## Selection of a crystal with a given minimum direct gap from crystals of two elements

A minimum direct gap of 5.9 eV, to within 0.3 eV, is sought among 12 crystals of two elements. One candidate at a time is calculated with mBJ in VASP. The crystal structures were relaxed beforehand with PBEsol. Each candidate is listed with its mean atomic mass, which is known beforehand.

```
candidate	mean atomic mass (u)
Al2O3 (Pbcn)	20.39
SiO2 (C2/c)	20.03
InSe (Pnnm)	96.90
KH (rock salt)	20.05
K3Sb (Fm-3m)	59.76
CO2 (P4_12_12)	14.67
CO2 (P6_222)	14.67
GeO2 (P4_12_12)	34.88
Hf3N4 (Fd-3m)	84.50
Ga2O3 (R-3)	37.49
AlH3 (Pnnm)	7.50
IrF3 (R-3c)	62.30
```

For crystals of two elements, a smaller minimum direct gap has mostly been found together with a higher mean atomic mass in earlier results, and candidates are chosen on this basis.

The first candidate is CO2 (P4_12_12), and its minimum direct gap comes out as 9.0 eV. As the value lies above the target, K3Sb is selected, having a higher mean atomic mass of 59.76 u. It gives 2.1 eV. A straight line through the last two results puts the target at a mean atomic mass of about 34.93 u. Of the candidates left, GeO2 comes nearest, at 34.88 u. It gives 6.1 eV. This crystal is accordingly taken as the one that was looked for, and no further crystals are examined.